This section determines the biaxial strain in its plane at which WMoSe4 (single layer) has an ionisation energy of 5.38 eV, to within 0.01 eV, using optB86b-vdW calculations in VASP. The crystal structures were relaxed beforehand with a different method, PBE. Only a fixed set of settings could be run, namely -1.6, -0.8, 0, +0.8 and +1.6 %.

A first run at +1.6 % resulted in 5.49 eV.

At the extreme setting used first, the result came out too high. This left settings on one side only, and the following run, at +0.8 %, gave 5.45 eV.

A straight line through the last two runs reaches the target at about −0.60 %. The nearest available setting is −0.8 %, and it gave 5.37 eV.

Since this value lies within the tolerance, no further runs were needed, and the search took three runs in total.